Goal: find the biaxial strain in the (001) plane at which the mean nearest-neighbour distance of PdPtTe4 (C2/m) reaches 2.6891 Å, within 0.0005 Å. Calculations with PBEsol in VASP are used to answer this. Of all possible settings, only -1.6, -0.8, 0, +0.8 and +1.6 % can be used in a run.

A first run is made at 0 % and gives 2.6918 Å.

Current result is too high, and stretching a crystal usually moves its atoms apart. That points to -1.6 %, which comes out at 2.6860 Å.

The target should fall at about -0.74 %, going by a straight line through the last two runs. -0.8 % is the nearest available choice and gives 2.6888 Å.

Close enough to 2.6891 Å. Done after three runs.